Goal: an in-plane stress of -6.00 GPa for Mg3BN3 (P4/mmm), within 0.60 GPa, by tuning the biaxial strain in the (001) plane. Calculations: PBEsol in Quantum ESPRESSO 7.5. Runs are possible at -2, -1, +1 and +2 % and at no other setting.

Run 1 at +1 %: 2.65 GPa. So far the result is too high. I know that more stretching needs more tensile stress, so the next setting to try was -1 %. It gave -2.95 GPa.

Drawing a straight line through the last two points puts the target near -2.1 %. At -2 %, the nearest available, the result is -6.23 GPa. This is within tolerance, so the search ends after three runs.